The task is to pick, from 12 crystals of space group P3m1 that contain phosphorus, the one whose minimum direct gap is 1.649 eV within 0.070 eV. We work through the candidates one by one, using HSE06@PBE in GPAW. Before these calculations, the crystal structures had been relaxed with a different method, PBE.

We already have the mean atomic mass for all the candidates, as listed here.

```json
[
  {"candidate": "Mg2PCl", "mean atomic mass (u)": 28.76},
  {"candidate": "AlB2P3", "mean atomic mass (u)": 23.59},
  {"candidate": "AlGa4InP6", "mean atomic mass (u)": 50.54},
  {"candidate": "Al3SbAsP", "mean atomic mass (u)": 51.43},
  {"candidate": "Al2InP3", "mean atomic mass (u)": 43.62},
  {"candidate": "Al6Sb2As3P", "mean atomic mass (u)": 55.10},
  {"candidate": "AlGaSbP", "mean atomic mass (u)": 62.36},
  {"candidate": "AlBPN", "mean atomic mass (u)": 20.69},
  {"candidate": "Ga6AsP5", "mean atomic mass (u)": 54.01},
  {"candidate": "Al2Ga3In3P8", "mean atomic mass (u)": 53.46},
  {"candidate": "In6AsP5", "mean atomic mass (u)": 76.56},
  {"candidate": "Al3As2P", "mean atomic mass (u)": 43.63}
]
```

Earlier results for crystals of space group P3m1 that contain phosphorus show that those with a higher mean atomic mass mostly have a smaller minimum direct gap. We can use this to guide our choice. To begin, we take Al6Sb2As3P, which gives 1.006 eV. Too low. The next candidate should have a lower mean atomic mass, so we take Al2InP3, at 43.62 u, and get 2.534 eV. A linear estimate from the last two results suggests a mean atomic mass of about 50.27 u. Among the crystals still left, AlGa4InP6 is nearest, at 50.54 u. Its result is 1.664 eV. This lies within the tolerance, so the search ends with this crystal.